For Ge3SnTe4 (R-3m), the biaxial strain in the (10-10) plane is sought at which the volume per atom equals 27.275 Å³ to within 0.040 Å³. The runs use PBEsol in VASP. Calculations can be done at 0, +0.8, +1.6 and +2.4 % and at no other setting.

The search begins at +1.6 %, with a result of 27.569 Å³. It is known that stretching a crystal usually gives it more volume. With the current value too high, the search continues at +0.8 %, which yields 27.297 Å³. This agrees with 27.275 Å³ to within the tolerance, and the search is complete.